### Selection of a candidate from crystals of space group Cmmm on the basis of density

We sought, among 11 crystals of space group Cmmm, a crystal with a density of 7.2 g/cm³, within 0.3 g/cm³. The density was calculated for one candidate at a time with PBE in VASP. The mean atomic mass of each candidate is already known and is listed below.

```
candidate    mean atomic mass (u)
NbWMo2                     117.16
Fe3CoNi2Sn6                 88.01
HfTaNb2C4                   74.16
CrPS2O2                     29.85
HfTiSi2                     70.63
MgCdF4                      35.45
Al7Cu                       31.55
Al3Ni                       34.91
ScTaN2O                     53.98
TaNb3N4                     64.46
Ba2I2O                     108.89
```

For crystals of space group Cmmm, earlier calculations indicate that the density is mostly higher where the mean atomic mass is higher. This relation informed the order in which candidates were examined. We began with HfTaNb2C4, obtaining a density of 10.7 g/cm³. Being above the target, this result points to a lower mean atomic mass. MgCdF4, with 35.45 u, was therefore calculated next and gives 4.3 g/cm³. Joining the last two points by a straight line suggests a mean atomic mass of roughly 52.99 u. We therefore calculated ScTaN2O (53.98 u), the closest of those left, obtaining 5.4 g/cm³. As the result falls short of the target, we turned to HfTiSi2, whose mean atomic mass is higher (70.63 u). The calculated value is 7.3 g/cm³. Its value matches the target of 7.2 g/cm³ within the tolerance, so this is the crystal being looked for.